**Choosing the pressure for a set maximum zone-centre phonon frequency without LO shift in MgSnN2 (P3m1)**

At which pressure does the maximum zone-centre phonon frequency without LO shift of MgSnN2 (P3m1) reach 692 cm⁻¹, within 4 cm⁻¹? Calculations with PET-OMAD-S in UPET 0.3.1 answer this. Results can be obtained at 0, 5, 10 and 20 GPa only.

The first run is at 20 GPa and gives 730 cm⁻¹. At the extreme setting of the first run, the value is too high. This leaves settings on one side only. The search moves to 10 GPa. It gives 690 cm⁻¹. This lies within the tolerance. The search ends after two runs.